We look for the pressure at which the volume per atom of ScTaNb2Mn2 (Imm2) equals 15.853 Å³, allowing a tolerance of 0.060 Å³. The answer comes from calculations with revPBE in SIESTA. Keep in mind that runs exist only for 0, 5, 10 and 15 GPa, so the answer must be one of these settings.

Run one is made at 0 GPa. It gives 16.704 Å³.

The value so far is too high. Since pressure lowers the volume per atom, the next setting to try is 10 GPa, which gives 15.838 Å³.

The value is within the tolerance, which completes the search after two runs.